Target: a work function of 5.353 eV for CrAsSe4 (single layer), within 0.020 eV. The setting varied is biaxial strain in its plane, and the work function is calculated with PBEsol using VASP. Runs are available only at -3, -1.5, 0, +1.5 and +3 %.

A first calculation at 0 % returns 5.461 eV. That is too high, and one run does not show which way to go. A second run at +1.5 % gives 5.568 eV. A straight line through the last two runs reaches the target at about -1.5 %. The nearest available setting is -1.5 %, which gives 5.342 eV. That is within tolerance of the target, so the search stops here.